Biaxial strain in the (100) plane as a means of adjusting the density of Cd2Hg2Te3S (Pm)

Calculations with PET-OMAD-S+D3(BJ) in UPET were used to find the biaxial strain in the (100) plane at which Cd2Hg2Te3S (Pm) has a density of 6.99 g/cm³, within 0.01 g/cm³. Calculations are available only at -2.4, -1.2, 0, +1.2 and +2.4 %.

The starting point was 0 %, which gave 7.03 g/cm³. So far the result is too high. It is known that stretching a crystal usually lowers its density. The search therefore moves to +1.2 %. There the value is 7.00 g/cm³. This meets the tolerance. In total, the search required two runs.